Which of 10 films with (11-20) faces has an electron affinity of 4.5 eV, within 0.1 eV? The electron affinity is calculated with PBE in Quantum ESPRESSO for one candidate at a time.

The table below summarises the band gap of the candidates, known from earlier calculations.

```
candidate         crystal structure                   film  band gap (eV)
CdGeN2(11-20)                   R3m                  5.0 Å          0.362
In5AsP4(11-20)                  R3m                  8.5 Å          1.109
ZnBeO2(11-20)                  P3m1                  4.5 Å          2.646
Li4IN(11-20)                   R-3m                  5.8 Å          1.734
MgScGaO4(11-20)                 R3m                  6.7 Å          3.125
CdHgTeSe(11-20)                 R3m                  4.6 Å          1.560
AlInP2(11-20)                     –  8 Å, P at the surface          1.515
CdHgS2(11-20)                     –  8 Å, S at the surface          1.115
ScInCu2O4(11-20)              P-3m1                  6.6 Å          0.547
CaAl2SiPb(11-20)               P3m1                  4.3 Å          0.744
```

The choice is guided by earlier results for films with (11-20) faces: in these, a larger band gap mostly comes with a smaller electron affinity.

First comes CdGeN2(11-20), with an electron affinity of 4.9 eV. Too high a result calls for a larger band gap, and CaAl2SiPb(11-20), with 0.744 eV, gives 3.5 eV. Taking a straight line through the last two results, a band gap of about 0.471 eV should meet the target. This makes ScInCu2O4(11-20), at 0.547 eV, the next choice, and it gives 4.0 eV. The search ends here without a suitable crystal. Its guiding rule, applied to the results obtained so far, points to a band gap between 0.362 eV and 0.547 eV, yet no remaining candidate lies in this interval. Closest was CdGeN2(11-20), with 4.9 eV.